The goal is a crystal with a mean nearest-neighbour distance of 2.03 Å, within 0.01 Å. The candidates are 11 crystals of space group Immm that contain oxygen. We compute them one after another with r2SCAN in VASP 6.6.1. The following table gives the known mean atomic mass for all candidates.

\begin{tabular}{lr}
\hline
candidate & mean atomic mass (u) \\
\hline
WSi3O8 & 33 \\
HfNb3O8 & 49 \\
TiNb3O8 & 38 \\
Ba2PdO3 & 72 \\
Sr2PdO3 & 55 \\
NbVSn2O8 & 42 \\
Sc2TaN3O & 47 \\
Ca2PdO3 & 39 \\
MoPb3O8 & 70 \\
Ca2CuO3 & 32 \\
ZrHfSi2O8 & 38 \\
\hline
\end{tabular}

The choice of candidates follows a trend in earlier results for crystals of space group Immm that contain oxygen. There, a higher mean atomic mass mostly comes with a larger mean nearest-neighbour distance.

TiNb3O8 is calculated first. The result is 1.98 Å. Since the value is below the target, we try NbVSn2O8, with a higher mean atomic mass of 42 u. This gives 2.00 Å. This falls short of the target. The next candidate has a higher mean atomic mass. We choose HfNb3O8, with 49 u, which yields 2.02 Å. The search is complete after three runs, as this crystal meets the target within the tolerance.